A longitudinal speed of sound of 7.732 km/s is wanted, within 0.100 km/s. The candidates are 12 crystals of three elements. Each is calculated in turn, with SevenNet-0 in SevenNet 0.13.0.

Values of mean nearest-neighbour distance from earlier calculations are available for all candidates. They are shown here.

```
candidate                  mean nearest-neighbour distance (Å)
TaNbW2 (Heusler)                                          2.81
NbMoN2 (Pmm2)                                             2.21
TiTaW2 (Cmm2)                                             2.71
Ti2CuMo9 (C2/m)                                           2.69
LaNbGe3 (P6_3/mmc)                                        2.70
NbCrC2 (R-3m)                                             2.13
CoHgPb4 (I422)                                            3.02
RbMnH3 (cubic perovskite)                                 2.16
LuTaO4 (Pc)                                               1.97
ZrZnO3 (R3c)                                              2.04
ZrGe2O6 (P-31m)                                           1.94
BaPbO3 (Imma)                                             2.31
```

Earlier results for crystals of three elements show that those with a larger mean nearest-neighbour distance mostly have a lower longitudinal speed of sound. This is used to guide the choice.

A first calculation is made for ZrZnO3. It gives 6.620 km/s.

The value is too low. The next candidate, ZrGe2O6, has a smaller mean nearest-neighbour distance (1.94 Å). For it, 7.682 km/s is obtained.

With this crystal, the search is complete after two runs.